Among 11 films with (001) faces, one is sought whose minimum direct gap equals 3.4 eV within 0.1 eV. Each candidate is calculated in turn with PBE in CP2K 2026.2. Values of the mean nearest-neighbour distance for the candidates are known from earlier calculations and are collected below.

\begin{tabular}{lrrr}
\hline
candidate & crystal structure & film & mean nearest-neighbour distance (Å) \\
\hline
CaMoO4(001) & I4\_1/a & 5.8 Å & 1.883 \\
Ti3Se2O4(001) & – & 7 Å, Se at the surface & 2.046 \\
SrO(001) & rock salt & 13.0 Å & 2.553 \\
BaSiN2(001) & Cmce & 3.8 Å & 1.900 \\
Ba2PbO4(001) & I4/mmm & 6.7 Å & 2.407 \\
MgO(001) & rock salt & 6.3 Å & 2.142 \\
ZnO(001) & rock salt & 12.8 Å & 2.164 \\
ZrSiO4(001) & I4\_1/a & 10.6 Å & 1.746 \\
SnTe(001) & rock salt & 16.0 Å & 3.086 \\
CaWO4(001) & I4\_1/a & 5.8 Å & 1.881 \\
TaNO(001) & P2\_1/c & 7.6 Å & 1.936 \\
\hline
\end{tabular}

The choice is guided by earlier results for films with (001) faces, in which a larger mean nearest-neighbour distance was mostly accompanied by a smaller minimum direct gap. The calculation for CaWO4(001), the first candidate, gives 4.4 eV. Because the last result is too high, the search moves to a crystal with a larger mean nearest-neighbour distance, namely ZnO(001) (2.164 Å). The result is 1.9 eV. A straight line through the last two results places the target at a mean nearest-neighbour distance of about 1.994 Å. Of the remaining candidates, Ti3Se2O4(001) comes nearest, with 2.046 Å, and it gives 0.6 eV. The result for Ti3Se2O4(001) moved away from the target, against the rule of thumb, so the mean nearest-neighbour distance is not the only factor that matters. The search continues. Because the last result is too low, the search moves to a crystal with a smaller mean nearest-neighbour distance, namely CaMoO4(001) (1.883 Å). The result is 3.5 eV. That result is within the tolerance, so this is the crystal that was sought.